Which biaxial strain in the (0001) plane gives Se (P3_121) the wanted mean nearest-neighbour distance

PET-OMat-S+D3(BJ) calculations in UPET are used to find the biaxial strain in the (0001) plane that gives Se (P3_121) a mean nearest-neighbour distance of 2.420 Å. A result within 0.001 Å counts as a match. Runs are available only at -3, -1.5, 0, +1.5 and +3 %.

First run: 2.432 Å at 0 %. The result is too high. With only one point, the direction is unknown. A second run at +1.5 % gives 2.426 Å.

A linear estimate from the last two runs puts the target near +3.0 %. The run is made at +3 %, the closest available setting. The result is 2.420 Å. That is within the allowed distance from 2.420 Å. The search is complete.